Which of 11 crystals with the cubic perovskite structure has a shear modulus of 113 GPa, within 5 GPa? To answer this, the shear modulus is calculated for one candidate at a time with PBEsol in GPAW 26.7.0.

Earlier calculations provide the formation energy of every candidate, as listed in the following table.

```
candidate  formation energy (eV/atom)
SnSiO3                         −1.844
CsPbI3                         −1.170
SrSnO3                         −2.289
SnPbO3                         −1.431
CsScCl3                        −2.032
NaPbI3                         −0.862
PbTiO3                         −2.346
CaSiO3                         −2.912
CsGaCl3                        −1.471
LaNbO3                         −2.846
CsSnI3                         −1.122
```

Among crystals with the cubic perovskite structure, a higher formation energy has mostly gone with a lower shear modulus in earlier results, and the choice of candidates is guided by this. First, CsScCl3 is calculated, giving a shear modulus of 22 GPa. That falls short, so the next candidate is LaNbO3, with a lower formation energy of −2.846 eV/atom. The calculation gives 42 GPa. Too low, so the search moves to a lower formation energy. CaSiO3, at −2.912 eV/atom, yields 161 GPa. The search ends here without a result. By the rule applied and the data gathered, the formation energy of the wanted crystal ought to lie between −2.912 eV/atom and −2.846 eV/atom. No remaining candidate has a value in this window. The closest approach was 161 GPa, for CaSiO3.